The aim of this numerical experiment is to find, among 13 crystals that contain sulfur, one whose volume per atom is 16.300 Å³ within 0.800 Å³. The volume per atom is calculated with r2SCAN in VASP 6.6.1, one candidate at a time. To guide the search, we use the mean atomic mass, which is known for each candidate and is shown below.

| candidate | structure | mean atomic mass (u) |
|---|---|---|
| Zr2Si2SO7 | Cm | 31.89 |
| Lu4Cu4Se7S | Imm2 | 96.18 |
| Ta2S5 | Cmmm | 74.60 |
| CdHgSeS | P3m1 | 106.01 |
| V3MoS8 | C2/m | 42.10 |
| Zn3Cd3Te4SeS | Pm | 96.23 |
| CrAgS2 | R3m | 56.00 |
| WPb3S6 | Fm-3m | 99.78 |
| ZnHgPbS3 | C2 | 94.89 |
| Zn7SeS6 | Imm2 | 52.07 |
| KS | P6_3/mmc | 35.58 |
| Sr4Te3S | Pm-3m | 95.67 |
| Li6ZnS4 | P6_3mc | 21.39 |

In earlier results for crystals that contain sulfur, those with a higher mean atomic mass have mostly shown a larger volume per atom too, and the selection of candidates relies on this. We begin with Lu4Cu4Se7S, and the calculation gives 25.372 Å³. This is too high, so the next candidate should have a lower mean atomic mass. We choose Zn7SeS6, whose mean atomic mass is 52.07 u, and obtain 19.974 Å³. The straight line through the last two results hits the target near 22.05 u in mean atomic mass. Of the crystals left, Li6ZnS4 is nearest, with 21.39 u. It comes out at 16.035 Å³. Since the value falls inside the tolerance, the search ends here with this crystal as the one sought.